**Searching crystals that contain nickel for a wanted formation energy**

Which of 11 crystals that contain nickel has a formation energy of -0.602 eV/atom, within 0.030 eV/atom? We calculate the formation energy for one candidate at a time, with PBE in VASP.

Here is the mean nearest-neighbour distance of each candidate, as found in earlier calculations.

| candidate | structure | mean nearest-neighbour distance (Å) |
|---|---|---|
| NiRuSi | half-Heusler | 2.39 |
| NiCu3Ru2 | P-3m1 | 2.57 |
| Sc5NiN6 | P-3m1 | 2.21 |
| NiCuAg4Sn2 | Pm | 2.80 |
| Mn3Ni | Cu3Au type | 2.47 |
| Fe4CoNi2Pt | P4mm | 2.49 |
| Fe3CoNi2Sn6 | Cmmm | 2.63 |
| NiAg3 | Pnnm | 2.74 |
| CoNiSn2 | P4/mmm | 2.75 |
| Ni7IrSi4 | P-3m1 | 2.35 |
| Al2GaNi4Ge | P4/mmm | 2.51 |

We can use a trend from earlier results: in crystals that contain nickel, a larger mean nearest-neighbour distance usually comes with a higher formation energy.

1. The first candidate is Mn3Ni, with a formation energy of 0.030 eV/atom.
2. This lies above the target. A crystal with a smaller mean nearest-neighbour distance comes next, namely Sc5NiN6 (2.21 Å), and the result is -1.460 eV/atom.
3. Fitting a straight line to the last two points suggests a mean nearest-neighbour distance of about 2.36 Å. The candidate closest to that is Ni7IrSi4 (2.35 Å): -0.503 eV/atom.

Here the search finds nothing. Going by the results and by the rule that guided the search, the mean nearest-neighbour distance of the wanted crystal should lie between 2.21 Å and 2.35 Å. No untried candidate has a mean nearest-neighbour distance in that range. Of all results, the one for Ni7IrSi4 came closest, at -0.503 eV/atom.